The question is at which biaxial strain in the (010) plane the band gap of BN (Fmm2) reaches 3.223 eV, within 0.006 eV. We answer it with LDA (VWN) calculations in FLEUR MaX-R8.1. Before these calculations, the structures had been relaxed with rev-vdW-DF2. Only -1, -0.5, 0, +0.5 and +1 % are possible settings for a run here.

Run one, at 0 %: 3.251 eV. Too high, and with a single point the direction is unclear. A second run at -1 % gives 3.305 eV. A linear estimate through the last two runs points to about +0.52 %. We run the nearest setting, +0.5 %, and obtain 3.223 eV. That is inside the tolerance. No further runs are needed.